A search for a given formation energy among crystals of space group Pnnm

In this exercise, the formation energy of 8 crystals of space group Pnnm is calculated one at a time with LDA in GPAW 26.7.0 until one comes within 0.050 eV/atom of -0.308 eV/atom. The mean atomic mass of each candidate is already known and is listed below:

\begin{tabular}{lr}
\hline
candidate & mean atomic mass (u) \\
\hline
MnZnTe2 & 93.88 \\
CdCl2 & 61.10 \\
MnCrTe2 & 90.53 \\
CrB4 & 19.05 \\
InHO2 & 36.96 \\
NiAs2 & 69.51 \\
Co2C & 43.29 \\
RuB4 & 28.86 \\
\hline
\end{tabular}

Among crystals of space group Pnnm, earlier results show that a higher mean atomic mass mostly goes with a higher formation energy. We use this to choose the next candidate. The search begins with MnZnTe2, whose formation energy is 0.029 eV/atom. Too high. A lower mean atomic mass is needed, so NiAs2 (69.51 u) is next, giving -0.319 eV/atom. That is within the tolerance, so this crystal is the answer, found after two runs.